# Finding a crystal with a target band gap among crystals that contain indium

The aim was to find, among 11 crystals that contain indium, a crystal whose band gap is 1.693 eV to within 0.090 eV. Each candidate was calculated separately using AM05 in SIESTA 5.4.2. Structural relaxation was carried out separately, with PBEsol, prior to these calculations. The mean atomic mass is already known for all candidates:

| candidate | structure | mean atomic mass (u) |
|---|---|---|
| AlInO3 | R3c | 38 |
| Ba6In2NF | Fm-3m | 109 |
| AlInO3 | R-3c | 38 |
| Al3In2N5 | R-3m | 38 |
| Al2Ga3InN6 | P31m | 38 |
| InHO2 | Pmn2_1 | 37 |
| GaIn2As3 | Imm2 | 87 |
| In2S3 | Cc | 65 |
| Sc2InN3 | I4/mmm | 41 |
| In2CuAu | P-3m1 | 123 |
| AlInSbP | R3m | 74 |

For crystals that contain indium, previous results indicate that the mean atomic mass and the band gap tend to move in opposite directions: where the mean atomic mass is higher, the band gap is mostly smaller. This informs the order of candidates.

The calculation for AlInO3 (R3c), the first candidate, gives 2.423 eV. The value is too high. Moving to a higher mean atomic mass, the next candidate was In2S3, with 65 u, and it gave 1.712 eV. That matches the target of 1.693 eV, so this crystal is the one looked for.